At which biaxial strain in the (001) plane does the volume per atom of NbPO5 (P4/nmm) reach 12.561 Å³, within 0.006 Å³? PET-OMat-S calculations in UPET 0.3.1 answer this. Only -3, -2, -1 and 0 % are available as settings for the runs.

We start at 0 % and obtain 12.716 Å³.

We know that stretching a crystal usually gives it more volume. With the current value too high, this points to −2 %, which yields 12.577 Å³.

We continue in the same direction to −3 % and get 12.561 Å³.

We accept this result, since it falls within the tolerance around the target 12.561 Å³. The search ends after three runs.